## Matching a wanted density within crystals of space group P4/mmm

The target is a density of 7.5 g/cm³, within 0.2 g/cm³. The candidates are 8 crystals of space group P4/mmm. Each is calculated in turn with MACE-MPA-0 in MACE 0.3.16.

Below, each candidate appears with its known mean atomic mass.

```
candidate,mean atomic mass (u)
TiAl2PbO6,41
Sc2CoPb,89
Ta3AlRu2,129
LiTiO2,22
HfTiO4,48
LaNbSn2O6,57
Hf2VCo,117
YMn2Ge2C,59
```

The choice rests on earlier results for crystals of space group P4/mmm. There, a higher mean atomic mass mostly comes with a higher density.

1. We start with Hf2VCo. The result is 11.5 g/cm³.
2. This is too high. So a crystal with a lower mean atomic mass comes next. That is YMn2Ge2C, with a mean atomic mass of 59 u. It gives 6.9 g/cm³.
3. This is too low. So a crystal with a higher mean atomic mass comes next. That is Sc2CoPb, with a mean atomic mass of 89 u. It gives 7.5 g/cm³.

This crystal meets the target of 7.5 g/cm³. The search stops here.